## Finding a crystal with a chosen mean nearest-neighbour distance among crystals of space group Pm

The search covers 9 crystals of space group Pm. Its aim is a mean nearest-neighbour distance of 1.8952 Å, within 0.0200 Å. Each step is one calculation with PBE in the unnamed plane-wave code. Already known for all candidates is the mean atomic mass. It appears in the table.

```
candidate    mean atomic mass (u)
Al3InN4                        31
Fe3Ni5B4                       42
KNaH2SeS                       29
Ni2Pt2Si3Ge                    83
AlGa2SbAs2                     73
ZnAl6SiN8                      23
ZnPt3SO5                       76
Co10AgPd3                      73
Cr3MoO8                        32
```

Among crystals of space group Pm, a higher mean atomic mass mostly goes with a larger mean nearest-neighbour distance. This rule comes from earlier results. It is used to pick the next candidate. The first candidate is ZnPt3SO5. Its mean nearest-neighbour distance comes out as 2.0435 Å. The value is too high. The search moves to a lower mean atomic mass. For AlGa2SbAs2, with 73 u, the result is 2.5141 Å. The calculation for AlGa2SbAs2 did not bring the target closer. Clearly the mean atomic mass does not decide alone. The search continues. Since the value is too high, the next choice is KNaH2SeS, with a lower mean atomic mass of 29 u. The result is 1.9128 Å. This crystal is the one that was looked for.